At which biaxial strain in the (0001) plane does the in-plane stress of C (P6_3/mmc) reach 11.5 GPa, within 3.0 GPa? We answer this with calculations using PBEsol in GPAW 26.7.0. Runs can be done at -2, -1, +1 and +2 %, and at no other setting.

We start at -1 %. The result is -13.9 GPa. The next run uses +2 % and gives 24.3 GPa. This choice follows from two facts: the value so far is too low, and more stretching needs more tensile stress.

A straight line through the last two runs reaches the target at about +1.0 %. The nearest available setting is +1 %, and it gives 12.7 GPa. No further runs are needed, because this value is within the tolerance. In total, the search took three runs.